## Finding a desired Young's modulus among crystals that contain hafnium

Target: a Young's modulus of 556 GPa, within 10 GPa. Candidates: 13 crystals that contain hafnium. Method: r2SCAN in the unnamed code, one candidate per run. Known values of volume per atom from earlier calculations:

```
candidate   structure  volume per atom (Å³)
ZrHfSi4           P-1                  16.5
Zr2HfCN2       I4/mmm                  12.2
HfGeO4        P-42_1m                  10.9
Hf2TiCN2        P-3m1                  11.2
Sr2HfNbO6      P4/mmm                  13.6
HfSiS          P4/nmm                  16.6
HfTi2C2N         I4mm                  10.8
HfNbB4         P6/mmm                   9.5
HfNbSi           P3m1                  19.1
Hf2NbC2N         P3m1                  11.8
HfTaNb2N4       P-6m2                  10.9
Zr4HfO10         I4/m                  10.9
Ba3Hf2SnO9     P4/mmm                  14.4
```

The choice follows a trend from earlier results for crystals that contain hafnium: where the volume per atom is larger, the Young's modulus is mostly lower.

A first calculation, for HfNbSi, gives 130 GPa. Below the target, the search moves to a smaller volume per atom and takes HfNbB4 (9.5 Å³). This gives 551 GPa. This is the crystal sought. In total, two runs were made.